The strain along [11-20] under uniaxial stress at which the minimum direct gap of AlN (wurtzite) reaches 5.231 eV within 0.010 eV is sought. It is determined by HSE06@PBE calculations with GPAW. The calculations were based on structures previously relaxed with PBE. Runs are restricted to -1, 0, +1 and +2 %, and no other settings can be used.

At 0 %, a value of 5.391 eV is obtained.

Since the result is too high and one run does not show the direction, +1 % is tried next. The result is 5.311 eV.

Linear estimation from the last two runs gives about +2.0 %. The run is made at +2 %, the closest available, with the result 5.233 eV.

This result lies within the tolerance of the target value, so no further runs were made.